## Target mean nearest-neighbour distance among crystals that contain hafnium

Search over 13 crystals that contain hafnium for a mean nearest-neighbour distance of 3.146 Å within 0.030 Å. Method: PBEsol in CP2K, one candidate per run. Known mean atomic mass of each candidate:

```
candidate	structure	mean atomic mass (u)
HfTiSn2O8	P3m1	49
KHf2AlO6	Amm2	52
HfTiNb2N4	P2/m	59
ZrHf	WC type	135
ZrHfO4	Cmmm	56
ZrHfMo2N4	Pmm2	65
Hf3PtSi4	Pm	105
ZrHfSi2Ge2	C2	79
HfSiGeSnO8	I-4m2	44
ZrHfMo2Si2	Pmc2_1	86
Hf3Nb2S10	I4/mmm	69
HfN	NiAs type	96
HfGeO4	I4_1/amd	53
```

In earlier results for crystals that contain hafnium, mean atomic masses and mean nearest-neighbour distances mostly rise together, a higher mean atomic mass going with a larger mean nearest-neighbour distance. This guides the choice. The first candidate is HfTiSn2O8, with a mean nearest-neighbour distance of 1.870 Å. The result is too low. ZrHf, with the higher mean atomic mass of 135 u, follows and gives 3.127 Å. This crystal is therefore the answer, found after two runs.